## Looking through crystals of space group Amm2 for a given band gap

We look among 12 crystals of space group Amm2 for one with a band gap of 1.42 eV, within 0.10 eV. The band gap is calculated with LDA in PySCF 2.15.1, one candidate after another. These calculations start from structures relaxed with PBE, not with the method used for the properties themselves.

As a guide, the following table lists the known mean atomic mass of each candidate.

```
candidate    mean atomic mass (u)
Ga2In2SbN3                   66.6
Al3GaSbAs2P                  56.7
K4Ag2BiSb                    87.9
Ga2In2SbAs3                  89.5
Cs4Ag2BiSb                  134.8
BaTiO3                       46.6
NbInPb2O6                    71.8
In3TlBi3Sb                  162.2
PbZrO3                       69.3
HfTa6NbSi8                   98.9
Al4As3P                      45.5
Li8SiGeO8                    15.8
```

For crystals of space group Amm2, earlier results indicate that the band gap is mostly smaller where the mean atomic mass is higher. The choice of candidates follows this trend.

1. The first candidate is HfTa6NbSi8. Its band gap is 0.00 eV.
2. Too low. Following the rule of thumb, we move to a lower mean atomic mass and calculate Al3GaSbAs2P (56.7 u), which gives 0.58 eV.
3. To raise the value, the next candidate is Al4As3P, with a lower mean atomic mass, namely 45.5 u. Its result is 1.42 eV.

This value lies within the tolerance of the target, so this crystal is the one we were looking for.